For WS2 (single layer), I look for the share of S replaced by Se at which the band gap comes to 1.572 eV, within 0.010 eV, using PBEsol in FLEUR MaX-R8.1. These values use structures that I first relax with r2SCAN. I can run the calculations at 0, 16.7, 66.7, 83.3 and 100 % and at no other settings.

I start at 100 % and get 1.527 eV. A value below the target came from the very first run, which used an extreme setting. Only the settings on the opposite side are left, and 66.7 % is tried next, giving 1.603 eV. From the last two runs, a linear estimate gives about 80 %. The nearest available setting is 83.3 %, and there I get 1.573 eV. This meets the target 1.572 eV within the tolerance, so no further runs are needed.